**Finding the share of As replaced by P that gives As3H5O10 (P-1) a chosen band gap**

Let me now determine at which share of As replaced by P the band gap of As3H5O10 (P-1) equals 4.110 eV to within 0.100 eV. I calculate it with r2SCAN, running VASP. For the structures I relied on a prior relaxation with r2SCAN+D3(BJ), a separate method from the one behind these numbers. I can only run the calculation at 0, 33.3, 66.7 and 100 %, so I will restrict the search to these settings.

I begin at 33.3 %, which gives 4.516 eV. The value is too high. With only one run I cannot yet tell in which direction to move, so I make a second run at 66.7 %, which gives 5.053 eV.

A straight line through the last two runs reaches the target at about 8 %. The nearest setting available is 0 %, which gives 4.088 eV. This is close enough to the target of 4.110 eV, and the search ends after three runs.